# Finding the strain along [010] under uniaxial stress that gives ScInSi2O7 (C2) a target volume per atom

The search looks for the strain along [010] under uniaxial stress that brings the volume per atom of ScInSi2O7 (C2) to 12.310 Å³ within 0.006 Å³, using MACE-MPA-0 calculations in MACE. Each run must use one of the following settings: 0, +1, +2 and +3 %.

At 0 %, the first calculation gives 12.188 Å³. The current value is too low. Since stretching a crystal usually gives it more volume, the next run uses +1 %, which gives 12.231 Å³. From a straight line through the last two results, the target lies near +2.8 %. At +3 %, the closest available setting, the result is 12.313 Å³. That is close enough to 12.310 Å³, and no further runs are made.